Among 13 crystals that contain rhenium, we look for a density of 6.81 g/cm³, within 0.60 g/cm³, and run MACE-MPA-0 in MACE 0.3.16 on one candidate at a time.

For every candidate, we know the mean atomic mass in advance, as the table shows.

```json
[
  {"candidate": "MgReBiSb (I4/mmm)", "mean atomic mass (u)": 135.3},
  {"candidate": "NaReO4 (I4_1/amd)", "mean atomic mass (u)": 45.5},
  {"candidate": "Pt3Re (I4/mmm)", "mean atomic mass (u)": 192.9},
  {"candidate": "Ir5Re3 (Pmm2)", "mean atomic mass (u)": 190.0},
  {"candidate": "AlRe2B2 (Cmmm)", "mean atomic mass (u)": 84.2},
  {"candidate": "Re2SbS2 (P2_1/m)", "mean atomic mass (u)": 111.7},
  {"candidate": "TaReTe2S2 (Imm2)", "mean atomic mass (u)": 114.4},
  {"candidate": "Fe3Ni2Re3 (Amm2)", "mean atomic mass (u)": 105.4},
  {"candidate": "Sr2CoReO6 (I4/m)", "mean atomic mass (u)": 51.6},
  {"candidate": "ReSb4 (P-1)", "mean atomic mass (u)": 134.7},
  {"candidate": "V3Re7 (P3m1)", "mean atomic mass (u)": 145.6},
  {"candidate": "MnAl2Re3 (Amm2)", "mean atomic mass (u)": 111.3},
  {"candidate": "TiTaNb2Re4 (P2_1/m)", "mean atomic mass (u)": 144.9}
]
```

Earlier work on crystals that contain rhenium shows the density mostly rising together with the mean atomic mass, so candidates with a higher mean atomic mass are expected to have a higher density. The search starts with NaReO4 and yields 4.31 g/cm³. The result falls short of the target. We therefore pick Sr2CoReO6, whose mean atomic mass is higher at 51.6 u, and obtain 6.62 g/cm³. It is the crystal the search is after, so no further candidate is checked.